Identification of a crystal with a target effective hole mass among crystals that contain arsenic

Among 8 crystals that contain arsenic, one is to be found whose effective hole mass equals 0.32 mₑ within a tolerance of 0.01 mₑ. The candidates are calculated one after another, with AM05 in SIESTA. Before the values were computed, the structures were relaxed with r2SCAN.

The band gap of each candidate is known from earlier calculations and is listed in the table below.

```
candidate    structure  band gap (eV)
GaIn2AsP2           Cc          0.633
GaAlAs2         Pmc2_1          1.157
In3AsP2             Cc          0.389
BaHfAs2O8        P-3m1          3.817
ScAlGaInAs4         Pm          0.696
Ga2InAsP2           Cc          0.983
GaIn5As2P4          P1          0.463
Al4GaAsP4          R3m          1.358
```

Earlier results for crystals that contain arsenic show a tendency for a larger band gap to go with a larger effective hole mass, and this tendency guides the search. A first calculation is made for GaIn5As2P4, giving 0.10 mₑ. The value lies below the target. A candidate with a larger band gap is therefore needed, and Ga2InAsP2, with 0.983 eV, is calculated, giving 0.16 mₑ. This is too low, so a crystal with a larger band gap is taken next: Al4GaAsP4, whose band gap is 1.358 eV. It gives 0.31 mₑ. The crystal sought has thus been found, after three runs.